# The minimum direct gap of CsRbPtCl6 (F-43m) as a function of pressure: locating the target

For CsRbPtCl6 (F-43m), we are looking for the pressure that gives a minimum direct gap of 2.742 eV within 0.040 eV. Each run is a GLLB-SC calculation in GPAW 26.7.0. All geometries come from an earlier relaxation with PBE. Runs are only possible at 0, 1.5, 3, 4.5 and 6 GPa.

We started at 0 GPa and got 3.534 eV.

A value that is too high from the very end of the range narrows things down to one side. Our next run therefore used 1.5 GPa, and it returned 3.250 eV.

From the last two points, a straight line hits the target at roughly 4.2 GPa. The closest setting on offer is 4.5 GPa, with a result of 2.877 eV.

Drawing a straight line through the last two results puts the target near 5.6 GPa. We ran the closest available setting, 6 GPa, and got 2.740 eV.

This meets the target of 2.742 eV within the tolerance, and the search is finished.